# Finding a crystal with a given longitudinal speed of sound among crystals of space group P-4m2

Using PBEsol in VASP, we look for a crystal with a longitudinal speed of sound of 6.7 km/s, within 0.1 km/s, among 8 crystals of space group P-4m2. The candidates are calculated one by one. We start from the volume per atom of each candidate, which earlier calculations provide. The values are collected below.

| candidate | volume per atom (Å³) |
|---|---|
| In3CuP2Te2 | 27.5 |
| GeSn2Pb | 33.1 |
| Al3CuP2Te2 | 23.5 |
| Si7Ge8Sn | 22.0 |
| Al2AsP | 21.7 |
| MgZnO2 | 11.8 |
| AlBN2 | 8.1 |
| Ga3CuP2Te2 | 23.3 |

For crystals of space group P-4m2, a larger volume per atom mostly goes with a lower longitudinal speed of sound, according to earlier results. This helps us decide which candidate to try.

Our first run is for Ga3CuP2Te2, which gives 4.7 km/s.

Too low. Next is Al2AsP, whose volume per atom is smaller, at 21.7 Å³. Its result is 6.7 km/s.

The result is within the tolerance, and this crystal is the one the search was after.